This section describes a search among 12 crystals of three elements for a formation energy of -0.6128 eV/atom, allowing 0.0700 eV/atom. Candidates are calculated one at a time with MACE-MPA-0 in MACE 0.3.16.

Earlier calculations provide the mean nearest-neighbour distance of every candidate. These values are collected in the following table.

```json
[
  {"candidate": "LiAuS (Fddd)", "mean nearest-neighbour distance (Å)": 2.41},
  {"candidate": "Zn2PbSe3 (Immm)", "mean nearest-neighbour distance (Å)": 2.68},
  {"candidate": "SiSn3O8 (R-3)", "mean nearest-neighbour distance (Å)": 1.92},
  {"candidate": "Nb2InC (P6_3/mmc)", "mean nearest-neighbour distance (Å)": 2.42},
  {"candidate": "GdH3O3 (P6_3/m)", "mean nearest-neighbour distance (Å)": 1.19},
  {"candidate": "Ag2AuSn (Pm)", "mean nearest-neighbour distance (Å)": 2.97},
  {"candidate": "Hf2GeO6 (C222)", "mean nearest-neighbour distance (Å)": 1.84},
  {"candidate": "Al6CoPt (P-6m2)", "mean nearest-neighbour distance (Å)": 2.46},
  {"candidate": "GaNi7P2 (I4/mmm)", "mean nearest-neighbour distance (Å)": 2.30},
  {"candidate": "Zn2SeO (P3m1)", "mean nearest-neighbour distance (Å)": 2.15},
  {"candidate": "Ti4PtSi3 (Pm)", "mean nearest-neighbour distance (Å)": 2.50},
  {"candidate": "Ti3CN2 (P2_1/m)", "mean nearest-neighbour distance (Å)": 2.11}
]
```

Among crystals of three elements, a larger mean nearest-neighbour distance mostly goes with a higher formation energy, as earlier results show. This tells us which candidates to try first.

The first candidate is SiSn3O8. Its formation energy is -1.8836 eV/atom. To raise the value, the next candidate is Ti4PtSi3, with a larger mean nearest-neighbour distance, namely 2.50 Å. Its result is -0.7527 eV/atom. We are below the target, so a crystal with a larger mean nearest-neighbour distance comes next. For Zn2PbSe3, with 2.68 Å, the value is -0.4034 eV/atom. The outcome of this search is negative. Judging from the values already obtained and from the rule that guided the choice of candidates, the crystal sought would have a mean nearest-neighbour distance somewhere between 2.50 Å and 2.68 Å. Among the candidates not yet tried, there is none in this range. The closest value we obtained was -0.7527 eV/atom, for Ti4PtSi3.